The question here is the pressure at which the minimum direct gap of LiAlO2 (R-3m) comes to 6.52 eV, within 0.02 eV. It is answered by calculations with PBEsol in FLEUR. Calculations can be done at 0, 1.5, 3 and 4.5 GPa and at no other setting.

The first value, obtained at 4.5 GPa, is 6.76 eV. A value that is too high at the outermost setting leaves a single direction open. The search therefore continues with 1.5 GPa and obtains 6.56 eV.

The last step went the right way but not far enough, so the next run is at 0 GPa, further on. It gives 6.46 eV. Since 0 GPa and 1.5 GPa are neighbours and their results bracket 6.52 eV without either falling within the tolerance, the search stops here. Of the two, 1.5 GPa is closer, at 6.56 eV, and a straight line between them meets the target at about 0.9 GPa.